**A search for a target in-plane stress of LiCo3O6 (C2/m) by adjusting the biaxial strain in the (001) plane**

The aim is to find the biaxial strain in the (001) plane at which the in-plane stress of LiCo3O6 (C2/m) reaches 6.4 GPa, within 0.6 GPa. Calculations with PET-OMat-S in UPET are used to answer this. At settings other than -2, -1, +1 and +2 %, no runs could be done.

The first run, at -2 %, gives -6.4 GPa. Up to this point the value was too low. It is known that more stretching needs more tensile stress, so the search moved to -1 % and obtained -3.3 GPa. A linear estimate from the last two runs puts the target at about +2.1 %, so the next run is at +2 %, the nearest setting available. It gives 6.4 GPa. This meets the target within the tolerance, which ended the search.